We search 11 films with (010) faces for an ionisation energy of 3.36 eV. The tolerance is 0.10 eV. Candidates are calculated one after the other with PBE in VASP 6.6.1.

Earlier calculations give the band gap of each candidate:

\begin{tabular}{lrrr}
\hline
candidate & crystal structure & film & band gap (eV) \\
\hline
Ca2BrF3(010) & – & 8 Å, Br at the surface & 2.4 \\
Al2InAs3(010) & Imm2 & 12.4 Å & 0.9 \\
Ge4SnTe4S(010) & Cm & 6.3 Å & 0.7 \\
GeSnO4(010) & P2\_12\_12 & 5.1 Å & 0.8 \\
Y2Sc3N5(010) & Immm & 7.0 Å & 0.2 \\
Cd4Te3Se(010) & Cm & 11.5 Å & 1.3 \\
HfNbO4(010) & Pmmn & 7.2 Å & 0.2 \\
Ga2InN3(010) & Imm2 & 5.0 Å & 1.0 \\
AlTlAsP(010) & Pm & 10.4 Å & 0.9 \\
Al3InSb2P2(010) & Cm & 4.2 Å & 1.7 \\
Ga3As2P(010) & Imm2 & 12.0 Å & 1.0 \\
\hline
\end{tabular}

For films with (010) faces, band gap and ionisation energy mostly rise together in earlier results. A larger band gap therefore suggests a higher ionisation energy.

First, Ga3As2P(010): the ionisation energy is 4.99 eV.

Since the value is too high, we try Y2Sc3N5(010). Its band gap of 0.2 eV is smaller. The result is 3.33 eV.

The tolerance is met. The search is complete after two runs.